Here we search 12 films that contain oxygen for one with an electron affinity of 3.4 eV, accepting a deviation of 0.1 eV. The calculations, made one candidate at a time, use WC in GPAW. All structures had been relaxed beforehand, using PBEsol. We start from earlier calculations, which provide the band gap of each candidate. The following table summarizes them.

| candidate | crystal structure | film | band gap (eV) |
|---|---|---|---|
| Ta2O5(010) | Cmmm | 6.5 Å | 1.677 |
| Hf5Se2O8(100) | – | 12 Å, Se at the surface | 0.236 |
| Li2GeO3(100) | Cmc2_1 | 9.6 Å | 3.731 |
| HfTiO4(100) | Pmma | 7.8 Å | 2.289 |
| YNbO4(001) | P2/c | 7.9 Å | 3.550 |
| LiGaO2(11-20) | R-3m | 7.3 Å | 2.469 |
| Ba2SnO4(001) | – | 13 Å, Ba at the surface | 2.513 |
| SiGeN2O(001) | P2_1 | 9.6 Å | 2.692 |
| AgAsO2(001) | C2 | 12.6 Å | 2.238 |
| ZnO(100) | P4_2/mnm | 11.1 Å | 0.971 |
| HfO2(100) | – | 7 Å, O at the surface | 3.732 |
| ScAuO2(10-10) | P6_3/mmc | 11.2 Å | 1.927 |

Within films that contain oxygen, earlier results show that the electron affinity is mostly smaller when the band gap is larger. This observation guides the choice that follows.

Our starting candidate is Hf5Se2O8(100), whose electron affinity is found to be 5.1 eV. The result exceeds the target. Following the rule of thumb, we move to a larger band gap and calculate ScAuO2(10-10), whose band gap is 1.927 eV. The result is 3.3 eV. With this result we have found the crystal we were looking for, and no further candidates need to be examined.